## Which biaxial strain in the (0001) plane gives SnS2 (CdI2 type) the wanted volume per atom

To find the biaxial strain in the (0001) plane that gives SnS2 (CdI2 type) a volume per atom of 22.92 Å³ within 0.03 Å³, I ran PBE+D3(BJ) calculations in the unnamed code. Settings other than -0.8, 0, +0.8 and +1.6 % cannot be run.

At 0 %, the first run gives 22.57 Å³. The value so far is too low. Since stretching a crystal usually gives it more volume, the next run was +0.8 %, which gave 22.76 Å³. A linear estimate through the last two runs gives about +1.47 %. +1.6 % is the nearest setting there, with 22.93 Å³. That is within the tolerance of the target, so the search ends here.